# Solution: picking one of the sheets that contain tellurium with a set electron affinity

Sought is a crystal among 9 sheets that contain tellurium whose electron affinity lies within 0.040 eV of 3.761 eV. Calculations use r2SCAN in GPAW 26.7.0, one candidate after another.

Given data: the band gap of every candidate, taken from earlier calculations.

| candidate | band gap (eV) |
|---|---|
| WMoTe3S | 1.12 |
| SnBi2Te4 | 0.99 |
| MnBi2Te4 | 1.06 |
| GaTeCl | 2.74 |
| Zr3Te2Se3S | 0.32 |
| W2Te3S | 1.17 |
| Pt2SnTe6 | 0.53 |
| BiSbTeSe2 | 1.11 |
| Zr3TeSeS4 | 1.05 |

To choose the next candidate, use the trend seen earlier for sheets that contain tellurium: those with a larger band gap mostly have a smaller electron affinity.

1. Starting with WMoTe3S, the result is 3.930 eV.
2. Too high. Next is W2Te3S, chosen for its larger band gap of 1.17 eV, and it gives 3.765 eV.

That matches the target of 3.761 eV, and the search stops after two runs.